Calculations with PBE in SIESTA are run on 10 crystals that contain gallium, one after the other, until one has a minimum direct gap of 2.28 eV within 0.10 eV. The geometries used here come from a prior PBEsol relaxation.

Known values of the mean atomic mass for all candidates:

```
candidate,mean atomic mass (u)
Ga3InO6 (Cm),42.00
Ga2O3 (C2/m),37.49
Sc5GaN6 (P-6m2),31.55
GaInN2 (Cmmm),53.14
AlGa4SbAs4 (Cm),72.73
AlGa2SbAs2 (Imm2),73.01
GaAgSe2 (I-42d),83.88
ScAl4Ga3N8 (Pm),29.63
ScGaO3 (R-3),32.54
Ga2Se3 (Cc),75.27
```

For crystals that contain gallium, a higher mean atomic mass mostly goes with a smaller minimum direct gap. The choice of candidate follows this.

First candidate: ScAl4Ga3N8. Result: 3.16 eV.

To bring the value down, a crystal with a higher mean atomic mass is chosen. This is Ga3InO6 (42.00 u), which gives 1.80 eV.

Linear estimate: a mean atomic mass of about 37.63 u. Nearest candidate left: Ga2O3, with 37.49 u. Result: 2.22 eV.

This crystal is the one that was looked for.